**Identification of a crystal with a specified shear modulus among crystals that contain nitrogen**

The task was to find which of 12 crystals that contain nitrogen has a shear modulus of 25 GPa, within 5 GPa. The shear modulus was calculated for one candidate at a time with PET-OMAD-S in UPET 0.3.1. The formation energy of each candidate was already known from earlier calculations and is listed below.

```
candidate	formation energy (eV/atom)
GaInSbN (P3m1)	0.103
Al2GaBP2N2 (Pm)	-0.585
Ga4In3As5N2 (R3m)	-0.065
YSc6GaN8 (C2)	-1.775
HfTiN2 (P-6m2)	-1.857
Al4P3N (Pm-3m)	-0.228
Ga3In3Sb5N (Cm)	-0.012
Y2Sc2InN5 (C2/m)	-1.515
Ta6CN2 (P312)	-0.959
MgSnN2 (R3m)	-0.339
SiGe3Sn2N8 (Cm)	-0.174
AlIn5As2N4 (Cm)	-0.065
```

For crystals that contain nitrogen, earlier results indicated that the shear modulus was mostly lower where the formation energy was higher. The search made use of this.

1. The initial candidate, Al2GaBP2N2, yielded a shear modulus of 74 GPa.
2. Too high. The next candidate, GaInSbN, had a higher formation energy (0.103 eV/atom) and gave 18 GPa.
3. A straight line through the last two results put the target at a formation energy of about 0.017 eV/atom. Of the remaining candidates, Ga3In3Sb5N came nearest (-0.012 eV/atom) and gave 23 GPa.

This crystal matched the requirement, and the search ended after three runs.